### Locating a crystal with a chosen ionisation energy among films with (010) faces

Aim of this experiment: find, among 8 films with (010) faces, one with an ionisation energy of 6.3 eV (tolerance 0.1 eV). Method: PBE in GPAW, one candidate after the other.

Previous calculations provide the band gap of all candidates, and we summarise them in the table that follows.

```
candidate       crystal structure   film  band gap (eV)
In4SbAsP2(010)                 Cm  4.4 Å          1.546
SbAsTe2S(010)                C2/m  8.1 Å          1.003
Pb5Se2S3(010)                Immm  6.1 Å          1.419
Ge2Sn2C(010)                   Cm  3.9 Å          0.574
CaV2O6(010)                  C2/m  3.7 Å          2.563
TlAgTe(010)                  Pnma  4.9 Å          0.528
Ge2SnTe2S(010)                 Cm  6.3 Å          0.561
HfPbS3(010)                  Pnma  7.6 Å          1.918
```

The choice is guided by earlier results for films with (010) faces. In those, crystals with a larger band gap mostly show a higher ionisation energy.

The first calculation, for In4SbAsP2(010), gives 5.1 eV. We are below the target and go to a larger band gap: the calculation for CaV2O6(010), with a band gap of 2.563 eV, yields 7.2 eV. From a linear estimate through the two most recent results, the target should lie at a band gap of about 2.127 eV. The next candidate is HfPbS3(010), with 1.918 eV, and it gives 6.3 eV. This crystal is therefore the one we were looking for, and the search ends after three runs.